**Progress on finding a wanted density of states near the Fermi level among crystals that contain carbon**

This report follows a search among 13 crystals that contain carbon. The target is a density of states near the Fermi level of 0.47 states/eV per atom within 0.01 states/eV per atom, and we calculate each candidate with rev-vdW-DF2 in Quantum ESPRESSO.

The table below lists the mean atomic mass of each candidate, which is already known.

```
candidate           mean atomic mass (u)
Si3GeC6 (R3m)                         23
SiGe2C3 (P3m1)                        35
CdTe2C (R3m)                          95
HfSi4Ge2C3 (R3m)                      47
Ge3C2 (Imm2)                          48
Si5SnC4 (R3m)                         31
Mo3Ge2Sn2C3 (P3m1)                    71
ZrSi4Ge2C3 (P3m1)                     38
Si3C2 (R3m)                           22
Si4GeC3 (Pmm2)                        28
Si4Ge3PbC2 (R3m)                      56
Ta2Ge2SnC (P3m1)                     106
CrBC (R-3m)                           25
```

The search relies on earlier results for crystals that contain carbon, in which a higher mean atomic mass mostly comes with a higher density of states near the Fermi level. First we calculate Si4Ge3PbC2 and obtain 0.24 states/eV per atom. We are below the target and move to a higher mean atomic mass: CdTe2C, at 95 u, yields 0.47 states/eV per atom. With this result the crystal matches 0.47 states/eV per atom, and the search stops after two runs.